## Setting the lattice parameter a of AlCo (CsCl type) by variation of share of Co replaced by Ir

For AlCo (CsCl type), the share of Co replaced by Ir is sought at which the lattice parameter a equals 2.820 Å to within 0.008 Å. The lattice parameter a is calculated with PET-OMAD-S using UPET. No settings other than 0, 33.3, 66.7 and 100 % could be computed in this series.

The first run, at 100 %, gave 2.989 Å.

Because the first run was made at the extreme setting and its result was too high, the search can proceed in one direction only. The run at 66.7 % followed and gave 2.945 Å.

The result moved towards the target without reaching it. A run further on, at 0 %, gave 2.822 Å.

The result agrees with the target of 2.820 Å within the tolerance, so no further runs are needed. The search took three runs.